This entry records a search for the pressure at which BaHgPbSe3 (P-6) attains a volume per atom of 28.80 Å³ to within 0.70 Å³, using PET-OMat-S in UPET 0.3.1. Calculations for this entry are available only at 0, 2, 4 and 8 GPa.

Starting at 2 GPa, the calculation gives 32.15 Å³.
Given that pressure lowers the volume per atom, a result that is too high calls for a move toward 8 GPa. The run there gives 28.72 Å³.
This meets the target of 28.80 Å³ within the tolerance, and the search is complete.
Exactly 28.80 Å³ would correspond, by interpolation between the runs, to about 7.86 GPa.